# Screening crystals of three elements by effective hole mass

The aim is to find, among 9 crystals of three elements, one with an effective hole mass of 0.42 mₑ to within 0.04 mₑ. Each candidate was calculated in turn with PBE in Quantum ESPRESSO. From earlier calculations, the candidates have the following band gaps:

\begin{tabular}{lrr}
\hline
candidate & structure & band gap (eV) \\
\hline
Ti3Si3N8 & R-3m & 1.07 \\
AlIn4P5 & I-4 & 0.92 \\
ScPtSb & half-Heusler & 0.64 \\
Zr2SiN4 & I-42d & 1.42 \\
NbAg3O4 & C2/c & 1.13 \\
AlInS3 & R32 & 1.27 \\
Al2B3As5 & C2 & 0.99 \\
Y5GaN6 & Cm & 1.03 \\
NbAsO4 & Cmcm & 1.43 \\
\hline
\end{tabular}

The choice is guided by earlier results for crystals of three elements: in these, a larger band gap usually comes with a larger effective hole mass.

The first candidate is ScPtSb, with an effective hole mass of 0.19 mₑ.

The value is too low, so the next candidate, AlIn4P5, has a larger band gap (0.92 eV). It yields 0.17 mₑ.

With AlIn4P5 the result drifted away from the target, against expectation from the band gap. So the band gap is not all that counts, and we went on. Since the value falls short, we chose Y5GaN6, with a larger band gap of 1.03 eV, and obtained 0.44 mₑ.

So this is the one, and the search is complete after three runs.